Ionisation energy across sheets that contain titanium: looking for a match to the target

Among 11 sheets that contain titanium, the task is to find one with an ionisation energy of 6.77 eV, within 0.09 eV. Candidates were run with PBE+D3(BJ) in VASP, one by one.

Earlier calculations give the following values of band gap for the candidates.

| candidate | form | band gap (eV) |
|---|---|---|
| TiSn2S6 | single layer | 0.58 |
| TiSn4S10 | 2 layers | 0.63 |
| Ti2Sn3S10 | single layer | 0.87 |
| Ti2SeS3 | single layer | 0.40 |
| TiCdCl6 | single layer | 2.03 |
| Hf4TiS10 | 2 layers | 0.60 |
| TiSnS4 | single layer | 0.00 |
| TiSnSe4 | 2 layers | 0.00 |
| Ti2CO2 | 2 layers | 1.03 |
| Zr2TiSe3S3 | 2 layers | 0.16 |
| TiSnF8 | 2 layers | 3.71 |

Within sheets that contain titanium, the band gap and the ionisation energy have mostly risen together in earlier results: a larger band gap, a higher ionisation energy. That helps decide where to look.

The search begins with TiSnS4, which gives 6.31 eV.

That is too low, so a crystal with a larger band gap comes next: Ti2SeS3, with a band gap of 0.40 eV. It gives 6.24 eV.

With Ti2SeS3 the value went the wrong way, contrary to the rule of thumb. Clearly the band gap does not decide everything, and the search goes on. Since the value is too low, the next candidate should have a larger band gap. That is Ti2Sn3S10, at 0.87 eV, and it yields 6.36 eV.

The value falls short, which points to a crystal with a larger band gap. Next is Ti2CO2 (1.03 eV), giving 6.74 eV.

That matches the target of 6.77 eV, and the search ends with this crystal.